Screening crystals that contain lead for a chosen mean nearest-neighbour distance

The target is a mean nearest-neighbour distance of 2.84 Å, within 0.02 Å, among 9 crystals that contain lead. Each candidate is calculated separately with PET-OMat-S in UPET.

Each candidate comes with a known mean atomic mass, listed below.

| candidate | structure | mean atomic mass (u) |
|---|---|---|
| Cs2CdPbBr5Cl | P4/mmm | 102.04 |
| CdSnPbS3 | P3m1 | 89.08 |
| ZrPb | CsCl type | 149.21 |
| ZnHgPb6Te8 | P2/m | 158.12 |
| Ca2SnPbO6 | I4/m | 50.21 |
| Zn3PbTe2SeS | Cm | 96.20 |
| Ge2PbTe3 | Immm | 122.54 |
| HgPbS2 | P3m1 | 117.98 |
| Sn9Pb | C2 | 127.56 |

The choice is guided by earlier results for crystals that contain lead: where the mean atomic mass is higher, the mean nearest-neighbour distance is mostly larger as well.

The first candidate is Ge2PbTe3, with a mean nearest-neighbour distance of 3.02 Å. The value is too high, so Cs2CdPbBr5Cl is tried next for its lower mean atomic mass of 102.04 u. It gives 3.07 Å. Against the rule of thumb, Cs2CdPbBr5Cl moved the result away from the target. The mean atomic mass alone does not decide, and the search continues. We need a lower value, so we move to a lower mean atomic mass. CdSnPbS3 has 89.08 u and gives 2.85 Å. The search therefore ends here with the crystal sought.